### Comparing crystals that contain scandium against a target bulk modulus

This brief searches 8 crystals that contain scandium for one whose bulk modulus is 96.6 GPa, to within 4.0 GPa. Each candidate is calculated in turn with PET-OMat-S, using UPET 0.3.1. The formation energy of each candidate is known from earlier calculations and is listed below.

| candidate | structure | formation energy (eV/atom) |
|---|---|---|
| SrScGa8 | C2/m | −0.306 |
| Sc5VN6 | P-3m1 | −1.805 |
| ScNbSi2 | Pmn2_1 | −0.708 |
| ScAlCdAu | F-43m | −0.391 |
| Sc2AlInN4 | C2/m | −1.134 |
| ScTaPd6 | P4/mmm | −0.683 |
| Sc2ZrHf5N2 | Amm2 | −0.722 |
| Sc3AlC | Pm-3m | −0.616 |

For crystals that contain scandium, earlier results suggest that the formation energy and the bulk modulus tend to move in opposite directions. Candidates with a higher formation energy are therefore expected to have a lower bulk modulus.

Calculating ScTaPd6 first gives a bulk modulus of 164.1 GPa.

This is too high, so a crystal with a higher formation energy is tried next: SrScGa8, whose formation energy is −0.306 eV/atom. It gives 54.9 GPa.

A linear estimate from the last two results places the target near a formation energy of −0.450 eV/atom. The closest remaining candidate is ScAlCdAu (−0.391 eV/atom), which yields 85.5 GPa.

Too low. A lower formation energy should help, so Sc3AlC (−0.616 eV/atom) comes next and yields 97.8 GPa.

With this result, the search has found its crystal after four runs.